### Finding the biaxial strain in the (10-10) plane at which Zn2BeS3 (P3m1) reaches a target isotopically pure lattice thermal conductivity at 300 K

We look for the biaxial strain in the (10-10) plane that brings the isotopically pure lattice thermal conductivity at 300 K of Zn2BeS3 (P3m1) to 19.32 W/(m K) (tolerance 0.40 W/(m K)), calculating with PBEsol in VASP 6.6.1. Keep in mind that runs are restricted to 0, +1, +2 and +3 %.

The search begins at 0 %, with a result of 24.54 W/(m K). Too high on the first run, at the edge of the range. Only one direction is left to search. With +2 %, the result is 19.21 W/(m K). Close enough to the target of 19.32 W/(m K). The search ends after two runs. If exactly 19.32 W/(m K) is wanted, interpolation between runs points to about +1.96 %.